Target: a volume per atom of 8.850 Å³ for SiGeO4 (I4_1md), within 0.004 Å³. To get there, the strain along [110] under uniaxial stress is changed and each run is calculated in LAMMPS 22 Jul 2025 with rigid-ion Morse. Runs can be done only at -1, -0.5, 0, +0.5 and +1 %.

The first setting tried is 0 %, which gives 8.894 Å³. Current value too high. As stretching a crystal usually gives it more volume, -0.5 % is the setting to try now. It gives 8.872 Å³.

The last two runs, joined by a straight line, put the target near -1.00 %. Next is -1 %, the nearest available, with 8.851 Å³. Close enough to 8.850 Å³. Stopped after three runs.